# Tuning the density of WSeS (P-6m2) by biaxial strain in the (0001) plane

The aim is to find the biaxial strain in the (0001) plane at which the density of WSeS (P-6m2) reaches 8.576 g/cm³, within 0.030 g/cm³. This is determined by a series of PBE+D3(BJ) calculations in GPAW. Within this study, a crystal can be evaluated at -1, 0, +1 and +2 % only.

The search begins at 0 %, where the result is 8.800 g/cm³.

The result up to this point is too high. Given that stretching a crystal usually lowers its density, the setting +1 % is examined next. It gives 8.656 g/cm³.

The last two results, joined by a straight line, point to about +1.6 %. Calculation at the nearest available setting, +2 %, returns 8.516 g/cm³.

Although 8.576 g/cm³ lies between the results for +1 % and +2 %, which are adjacent among the available settings, neither result falls within the tolerance. Of the two, +2 % comes closest, with 8.516 g/cm³. Interpolating linearly gives an estimate of about +1.6 %.

The complete set of runs, arranged in the order in which they were made, is given in the table below.

| strain (%) | density (g/cm³) |
|---|---|
| 0 | 8.800 |
| 1 | 8.656 |
| 2 | 8.516 |